The task is to find which of 8 crystals that contain oxygen has a band gap of 2.04 eV, within 0.20 eV. Single-candidate runs with DD-RSH-CAM in VASP 6.6.1 are used. Lattice parameters and atomic positions come from an earlier relaxation with r2SCAN+rVV10. For all candidates the mean atomic mass is available in advance, as listed below.

| candidate | structure | mean atomic mass (u) |
|---|---|---|
| SnO | Pbcm | 67 |
| CO2 | rutile | 15 |
| SrO | rock salt | 52 |
| SnPbO2 | Pbcm | 89 |
| SnPbO2 | Pma2 | 89 |
| SrPb3O4 | Pm | 97 |
| SnO | Pmn2_1 | 67 |
| AgPbBrO | P4/nmm | 103 |

In earlier results for crystals that contain oxygen, mean atomic mass and band gap mostly move in opposite directions, with a higher mean atomic mass corresponding to a smaller band gap. Candidates are chosen accordingly.

1. First, CO2 is calculated, giving 12.20 eV.
2. Since the result exceeds the target, the search turns to SrPb3O4, whose mean atomic mass is higher, at 97 u. Its result is 3.15 eV.
3. Above target, so the next choice is AgPbBrO, with a higher mean atomic mass of 103 u. It yields 2.00 eV.

This meets the target within the tolerance, and the search among the crystals ends here.